From a pool of 9 crystals of space group P6/mmm that contain iridium, one candidate at a time is calculated with r2SCAN in the unnamed code, with the goal of finding a formation energy of -0.3127 eV/atom to within 0.0200 eV/atom.

The candidates are listed below together with their mean nearest-neighbour distance, as obtained in earlier calculations.

| candidate | mean nearest-neighbour distance (Å) |
|---|---|
| YIr5 | 2.6971 |
| ThLaIr6B4 | 2.4036 |
| IrSn | 2.7275 |
| SrGa2Ir3 | 2.6521 |
| LaIr3B2 | 2.3765 |
| ThIr5 | 2.7200 |
| LaIr5 | 2.7228 |
| LaIr3Si2 | 2.5832 |
| CeIr5 | 2.7039 |

For crystals of space group P6/mmm that contain iridium, earlier data suggest that the formation energy is mostly higher where the mean nearest-neighbour distance is larger, which is used to direct the search.

For the first candidate, SrGa2Ir3, the calculated formation energy is -0.5474 eV/atom. The result is below the target, so LaIr5, with a larger mean nearest-neighbour distance of 2.7228 Å, is calculated next and gives -0.3066 eV/atom. As this matches the target within the tolerance, the crystal sought has been found and the search terminates.